Crystals that contain magnesium with a given formation energy

Target: a formation energy of -1.2946 eV/atom (within 0.0800 eV/atom) among 9 crystals that contain magnesium. Candidates are calculated one at a time with r2SCAN+D3(BJ) using VASP.

The following values of volume per atom come from earlier calculations on the candidates.

```
candidate           volume per atom (Å³)
Li2MgZnF6 (P4/mmm)                11.845
MgTiSe3 (P4mm)                    28.528
MgZnI4 (P2/m)                     33.135
MgBr2 (CdI2 type)                 26.314
MgGeO3 (Pnma)                      9.083
Li2MgHgF6 (P4/mmm)                15.255
MgTiO3 (P4mm)                     12.202
BaMg2Bi2 (P-3m1)                  33.714
MgTiS3 (P4mm)                     24.448
```

Within crystals that contain magnesium, earlier data link a larger volume per atom with a higher formation energy in most cases. This guides the choice, and the rule is not applied beyond crystals that contain magnesium.

A first calculation for MgGeO3 yields -2.3638 eV/atom.

The next candidate, MgTiS3, has a larger volume per atom of 24.448 Å³ and gives -1.2674 eV/atom.

The value lies within the tolerance, so this crystal is the answer to the search.